Calculations with SCAN in VASP 6.6.1 are carried out at several settings of biaxial strain in the (0001) plane in order to determine where the minimum direct gap of W3MoTe4Se4 (P3m1) reaches 0.758 eV, within 0.030 eV. All calculations were performed on structures that had been relaxed beforehand with rev-vdW-DF2. Calculations are available only at the following settings: -3, -2, -1 and 0 %.

Starting at -2 %, the value obtained is 0.826 eV. This is too high. Since a single run does not show in which direction to move, a second run is made at 0 %, giving 0.557 eV. As the values at -2 % and 0 % lie on either side of the target, -1 % is taken as the next setting, with the result 0.685 eV. The target of 0.758 eV lies between the results for -2 % and -1 %, which are neighbouring settings, but neither result is within the tolerance. The closer of the two is -2 %, with 0.826 eV. Linear interpolation between the two results places the target at about -1.5 %.